# The effective hole mass of crystals of space group R-3m and the choice of a candidate

Here the task is to find, among 9 crystals of space group R-3m, a crystal with an effective hole mass of 0.66 mₑ, within 0.03 mₑ. The effective hole mass is calculated in VASP 6.6.1 with rev-vdW-DF2, candidate by candidate.

The table below lists the band gap of each candidate, taken from calculations made earlier.

| candidate | band gap (eV) |
|---|---|
| ZnI2 | 1.482 |
| SrGeI2F2 | 2.213 |
| AlSiTe | 0.874 |
| InBi3Se6 | 0.335 |
| SnBi2Te4 | 0.355 |
| MnBi2Te4 | 0.409 |
| GePbI2Br2 | 1.309 |
| GeBi2Sb2I2 | 0.303 |
| MgPbI4 | 1.442 |

Previous results for crystals of space group R-3m show band gap and effective hole mass rising mostly together, those with a larger band gap having a larger effective hole mass. This guides the selection.

The calculation for the first candidate, AlSiTe, yields 0.30 mₑ.

The result is too low. The next candidate therefore has a larger band gap: ZnI2, at 1.482 eV, which gives 0.67 mₑ.

The value matches 0.66 mₑ within the tolerance, so this is the crystal sought.